**Data on BN (zinc blende): pressure and the resulting bulk modulus**

At which pressure does the bulk modulus of BN (zinc blende) come to 393 GPa, within 1 GPa? Calculations with PBEsol in Quantum ESPRESSO 7.5 are used to answer this. Calculations are available only at the following settings: 0, 2, 4, 6 and 8 GPa.

The first run, at 0 GPa, gives 386 GPa. With the first value too low at an end of the available range, all remaining settings lie on one side of it. Next comes 4 GPa, at which the result is 400 GPa. On a straight line through the two latest runs, the target falls at about 2.0 GPa. At 2 GPa, the nearest setting, the value is 393 GPa. The result agrees with the target of 393 GPa within the tolerance, so the search stops here.